The task: find the thickness of a film with (11-20) faces at which the ionisation energy of InCuPI (R3m) comes to 4.864 eV, within 0.002 eV. The runs use PBE in GPAW 26.7.0. Each crystal structure was first relaxed with LDA, then used in these calculations. The choice of settings is fixed. Calculations can be done at 6.2, 10.3, 14.5 and 18.6 Å, and at no other values.

The search begins at 6.2 Å, with a result of 4.959 eV.

Because the first run sat at the end of the range and came out too high, only one side can be searched. 14.5 Å is tried next. It yields 4.865 eV.

That is close enough to 4.864 eV. The search stops after two runs.